Which strain along [1-100] under uniaxial stress gives Ga2SeS (P3m1) the minimum direct gap we want?

The task is to find the strain along [1-100] under uniaxial stress at which Ga2SeS (P3m1) has a minimum direct gap of 0.72 eV, within 0.01 eV. I use PBE+D3(BJ) in VASP for the calculations. For this exercise, runs are possible at 0, +1, +2 and +3 % only.

I start at 0 % and get 0.99 eV. Because the first setting was already the last one available in its direction, a value that is too high leaves me with one side to search. I pick +1 % and obtain 0.90 eV.

Drawing a straight line through the last two results, I expect the target near +3.0 %. I run the closest available setting, +3 %, and get 0.72 eV. This is within the tolerance of the target, so I stop here after three runs.